Which biaxial strain in the (001) plane brings the in-plane stress of LiGaSeS (I2_12_12_1) to −0.3 GPa? We accept results within 0.1 GPa. Each run is done with the unnamed plane-wave code at the HSEsol level. Runs are only possible at -1.5, -0.75, +0.75 and +1.5 %.

The first run, at +1.5 %, gives 0.6 GPa.

The last result is too high. The relevant physics is that more stretching needs more tensile stress. −0.75 % lies on the side this suggests. Its result is −0.3 GPa.

This value is close enough to the target of −0.3 GPa. The search took two runs.